Which of 12 crystals that contain lithium has a minimum direct gap of 2.31 eV, within 0.20 eV? To answer this, the minimum direct gap is calculated with PBE in Quantum ESPRESSO for one candidate after another. From earlier calculations, the formation energy is already known for each candidate. The values are as follows.

```
candidate             formation energy (eV/atom)
K2LiScCl6 (Fm-3m)                          -2.06
Ba2NaLiPd2H6 (P-3m1)                       -0.44
Na3LiBr4 (P-43m)                           -1.60
Li3InO2 (R-3m)                             -1.20
LiCl (zinc blende)                         -1.88
LiTaO3 (P4/mbm)                            -2.62
LiO (P6_3/mmc)                             -1.41
Li2NbVO6 (Amm2)                            -2.37
LiScF4 (R-3m)                              -3.49
Li7Ag2N3 (R-3m)                            -0.25
LiNbO3 (P4/mbm)                            -2.48
LiGaO2 (P4/mmm)                            -1.79
```

Earlier results for crystals that contain lithium show that those with a higher formation energy mostly have a smaller minimum direct gap. This guides the choice of candidates.

First, Ba2NaLiPd2H6 is calculated, giving 1.79 eV.

The result is below the target. We therefore move to a crystal with a lower formation energy, namely Li3InO2 (-1.20 eV/atom), which gives 1.31 eV.

With Li3InO2, the value moved away from the target despite the rule of thumb, so the formation energy is not the whole story. The search carries on from here. Since the value is too low, the next choice is LiGaO2, with a lower formation energy of -1.79 eV/atom. The result is 0.91 eV.

For LiGaO2, the value moved away from the target rather than toward it. The formation energy is therefore not all that counts, and the search goes on. Since the value is too low, the next choice is LiTaO3, with a lower formation energy of -2.62 eV/atom. The result is 2.84 eV.

From the last two results, a straight line reaches the target at a formation energy of roughly -2.39 eV/atom. The remaining candidate closest to this is Li2NbVO6, at -2.37 eV/atom, and it gives 2.22 eV.

This is the crystal the search was looking for.